# Identifying a crystal among crystals that contain aluminium with a required transverse speed of sound

The aim is to find, among 14 crystals that contain aluminium, a crystal whose transverse speed of sound is 1.894 km/s to within 0.100 km/s. Candidates are calculated one after another using PET-MAD-S 1.6 in UPET. Earlier calculations provide the mean nearest-neighbour distance for every candidate, as given in the following table.

| candidate | structure | mean nearest-neighbour distance (Å) |
|---|---|---|
| Al2Ga2P3N | Cm | 2.1157 |
| AlGa4N5 | R-3m | 2.0840 |
| Mg10AlTl | C2 | 3.0960 |
| Al5As3P2 | R3m | 2.4067 |
| Al3GaPN3 | Cm | 1.9608 |
| AlGa2As2P | P1 | 2.4083 |
| AlB2As3 | I-4m2 | 2.1674 |
| Sc3Al2InN6 | P3m1 | 2.0019 |
| AlInBiP | Pmm2 | 2.5526 |
| Al2CuAg2 | Immm | 2.6485 |
| Al5GeSn2 | P3m1 | 2.7273 |
| AlGaBN3 | P3m1 | 1.7320 |
| AlGaIn4As6 | P3m1 | 2.5464 |
| Al5GaSb6 | P31m | 2.6711 |

In earlier results for crystals that contain aluminium, the mean nearest-neighbour distance and the transverse speed of sound mostly move in opposite directions, so that a larger mean nearest-neighbour distance tends to accompany a lower transverse speed of sound. This informs the choice of candidate.

Calculation begins with AlGa2As2P, which gives 3.119 km/s. The value lies above the target. Moving to a larger mean nearest-neighbour distance, the next choice is Al5GeSn2 (mean nearest-neighbour distance: 2.7273 Å), with the result 1.802 km/s. This crystal therefore meets the requirement, and the search concludes after two runs.